The band gap of BeO (P4_2/mnm) depends on the thickness of a film with (101) faces. We seek the setting that gives 6.239 eV, within 0.010 eV, using calculations with r2SCAN in the unnamed plane-wave code. The admissible settings for a run are 4.6, 7, 9.3 and 11.6 Å. No other values can be treated.

At 4.6 Å, the initial run gives 6.000 eV. The first run was placed at one end of the range of settings, and its result came out too low. Only settings on one side are left to try, so the search moves to 7 Å, which gives 6.156 eV. We have moved the right way but have not yet gone far enough. A run at 11.6 Å gives 6.271 eV. Between 7 Å and 11.6 Å the target must be crossed. Accordingly we calculate at 9.3 Å and find 6.235 eV. The result is within the tolerance, so the target of 6.239 eV is met and no further runs are needed.

For reference, the table below lists every run described above, in the order in which it was made.

| thickness (Å) | band gap (eV) |
|---|---|
| 4.6 | 6.000 |
| 7 | 6.156 |
| 11.6 | 6.271 |
| 9.3 | 6.235 |